To find the biaxial strain in the (0001) plane that gives HfVCN (R3m) a Fermi velocity of 4.24 ×10⁵ m/s (within 0.01 ×10⁵ m/s), we ran a series of WC calculations in Quantum ESPRESSO. Before these calculations, all structures had been relaxed with PBEsol. Only the settings -1.5, -1, -0.5 and 0 % can be used here, so any value in between has to be judged from these runs.

We start at 0 %. This gives 4.11 ×10⁵ m/s. Starting from an extreme setting, the first result was too low. Settings on that side are exhausted by definition, so we move inward to −0.5 %. The result there is 4.18 ×10⁵ m/s. Drawing a straight line through the last two results, the target falls at about −0.93 %. The nearest setting we can use is −1 %. It gives 4.23 ×10⁵ m/s. This is acceptably close to the target of 4.24 ×10⁵ m/s, so the search is complete.